This search looks through 11 crystals of four elements for a formation energy of -3.06 eV/atom, within 0.04 eV/atom. I ran PBEsol calculations in VASP 6.6.1 for one candidate after another. For each candidate, the mean nearest-neighbour distance from earlier calculations is as follows.

\begin{tabular}{lrr}
\hline
candidate & structure & mean nearest-neighbour distance (Å) \\
\hline
ZrSi2GeSe8 & I-4 & 2.3842 \\
Sc2CdAuGe2 & Pmm2 & 2.6907 \\
TiAlCoAg & Pmmm & 2.5742 \\
NaLiLu2O4 & I-4m2 & 2.2083 \\
ZrHfSi2Se8 & C222 & 2.4713 \\
Ta2Nb2CN3 & Cmmm & 2.1730 \\
Li16Ta2P8O & R-3 & 2.3344 \\
Al4Ga2P5N & P3m1 & 2.2462 \\
YbMn2BiSb & P3m1 & 2.7360 \\
Pd4TeSe3S4 & P1 & 2.3053 \\
TiTaCo9W & P3m1 & 2.4929 \\
\hline
\end{tabular}

I guide the choice by a trend seen in earlier results for crystals of four elements: those with a larger mean nearest-neighbour distance mostly have a higher formation energy.

I started with TiTaCo9W and obtained -0.24 eV/atom. Since the value exceeds the target, I took NaLiLu2O4, whose mean nearest-neighbour distance is smaller at 2.2083 Å. The result was -3.05 eV/atom. This is the crystal the search was meant to find, and no further candidates need checking.